The task: find the share of Al replaced by In at which the Grüneisen parameter of AlSb (zinc blende) comes to 0.582, within 0.004. The runs use PBEsol in VASP 6.6.1. Each run must use one of the listed settings. These are 0, 25, 50, 75 and 100 %.

The first run, at 75 %, gives 0.556. The result is too low. One run says nothing about direction. So 50 % is tried. The result is 0.538.

Wrong direction. We turn around and try 100 %, which gives 0.583. The result matches 0.582 within the tolerance. We stop here.